### Finding the biaxial strain in the (001) plane that gives AlGa6SbAs6 (Cm) a chosen volume per atom

I want to find the biaxial strain in the (001) plane at which AlGa6SbAs6 (Cm) has a volume per atom of 24.684 Å³, within 0.040 Å³. For this I use GFN1-xTB in tblite 0.8.0. The runs I have available cover -1.6, -0.8, 0, +0.8 and +1.6 % and nothing in between.

To start, I take -0.8 % and get 24.131 Å³.
So far the result is too low, and I know that stretching a crystal usually gives it more volume. That points me to +0.8 %. It gives 24.558 Å³.
If the value changed linearly, the target would be reached at about +1.27 %. The closest available setting is +1.6 %. It gives 24.769 Å³.
The search stops here without success. The results for +0.8 % and +1.6 % enclose 24.684 Å³, but both fall outside the tolerance. Of the two, +1.6 % comes closest with 24.769 Å³. A linear estimate between them gives about +1.28 %.